## Among crystals that contain carbon, one with the right mean nearest-neighbour distance

The search covers 12 crystals that contain carbon, looking for one with a mean nearest-neighbour distance of 2.3656 Å, within 0.0200 Å. Each candidate is calculated separately with PET-OMat-S in UPET.

The following table lists the known mean atomic mass of each candidate.

<table>
<tr><th>candidate</th><th>structure</th><th>mean atomic mass (u)</th></tr>
<tr><td>CoIr3C</td><td>P4/mmm</td><td>129.5</td></tr>
<tr><td>HfTa3Al2C2</td><td>P3m1</td><td>99.9</td></tr>
<tr><td>Ta2NbMo2C5</td><td>I4/mmm</td><td>70.7</td></tr>
<tr><td>NiSiC</td><td>half-Heusler</td><td>32.9</td></tr>
<tr><td>Nb2InC</td><td>P6_3/mmc</td><td>78.2</td></tr>
<tr><td>CrC2</td><td>P6_422</td><td>25.3</td></tr>
<tr><td>AlGaCO</td><td>P3m1</td><td>31.2</td></tr>
<tr><td>Cr4C3N</td><td>Pm-3m</td><td>32.3</td></tr>
<tr><td>Zr2VCN2</td><td>P3m1</td><td>45.6</td></tr>
<tr><td>Zr2Hf3C5</td><td>C2/m</td><td>77.8</td></tr>
<tr><td>Nb4GeC3</td><td>P-43m</td><td>60.0</td></tr>
<tr><td>Li2YB2C</td><td>I4/mmm</td><td>22.7</td></tr>
</table>

A pattern from earlier results for crystals that contain carbon helps here: those whose mean atomic mass is higher mostly have a mean nearest-neighbour distance that is larger.

1. Calculated first, Ta2NbMo2C5 yields a mean nearest-neighbour distance of 2.2010 Å.
2. The value is below the target, so the next choice is HfTa3Al2C2, with a higher mean atomic mass of 99.9 u, and it gives 2.3632 Å.

The value lies within the tolerance, which makes this crystal the answer to the search.